**Finding the pressure that gives ZrN (rock salt) a target product of resistivity and mean free path**

The aim is to find the pressure at which ZrN (rock salt) has a product of resistivity and mean free path of 6.550 ×10⁻¹⁶ Ω m² (tolerance 0.009 ×10⁻¹⁶ Ω m²). Calculations were run with r2SCAN in the unnamed code. The available settings are limited to 0, 2.5, 5, 7.5 and 10 GPa.

At 5 GPa, the starting point, the result is 6.591 ×10⁻¹⁶ Ω m². This is too high, and a single run does not show which direction to take, so a second run is made at 2.5 GPa. It gives 6.637 ×10⁻¹⁶ Ω m².

On a straight-line estimate the target falls at about 7.2 GPa, so the next run is at the nearest setting, 7.5 GPa. It gives 6.551 ×10⁻¹⁶ Ω m². This meets the target within the tolerance, and the search finished after three runs.